## Selecting by minimum direct gap among crystals that contain fluorine

I sought, among 14 crystals that contain fluorine, a crystal with a minimum direct gap of 1.739 eV within 0.300 eV. The minimum direct gap was computed with LDA in Quantum ESPRESSO 7.5, one candidate at a time. The following table summarises the formation energy of each candidate, taken from calculations carried out earlier.

```
candidate      structure  formation energy (eV/atom)
KGaF4              I-4m2                      −2.826
Cs2In2Br3F3          R3m                      −2.060
RbF            rock salt                      −2.858
Ba2GaInO4F2       I4/mmm                      −2.769
LiF          zinc blende                      −3.156
CsBrF             I4/mmm                      −2.109
Cs2Ga2Br3F3          R3m                      −2.038
ZnHgF4              Cmmm                      −1.961
Cs2Al2Br3F3          R3m                      −2.266
LiF            rock salt                      −3.215
Ba8Bi4NF            C2/m                      −1.319
NaF             P6_3/mmc                      −2.805
Cs2Tl2Br3F3          R3m                      −1.870
NaYF4               R-3m                      −3.875
```

For crystals that contain fluorine, previous results indicate that the minimum direct gap is mostly smaller when the formation energy is higher. This tells me which candidate to take next.

The first candidate is LiF (rock salt), with a minimum direct gap of 9.774 eV. This is too high, so I turned to a crystal with a higher formation energy: Ba8Bi4NF, whose formation energy is −1.319 eV/atom. It gives 0.248 eV. From the last two results, a linear estimate gives a formation energy of about −1.616 eV/atom for the target. The candidate left with the closest formation energy is Cs2Tl2Br3F3 (−1.870 eV/atom), and it gives 1.938 eV. I stop here, since this crystal meets the target of 1.739 eV.